At which pressure does the band gap of Si7Ge8Sn (P-4m2) reach 1.27 eV, within 0.01 eV? We answer this with PBE0@PBE calculations in GPAW 26.7.0. A relaxation with PBEsol precedes these calculations and supplies the crystal structures. We can run calculations only at 0, 2, 4 and 6 GPa.

The first run, at 2 GPa, gives 1.37 eV.

The value lies above the target. A single run gives no direction, so we try 0 GPa next and obtain 1.42 eV.

The last two runs, joined by a straight line, point to roughly 6.0 GPa. At 6 GPa, the nearest available setting, the result is 1.27 eV.

That is within the tolerance, which ends the search after three runs.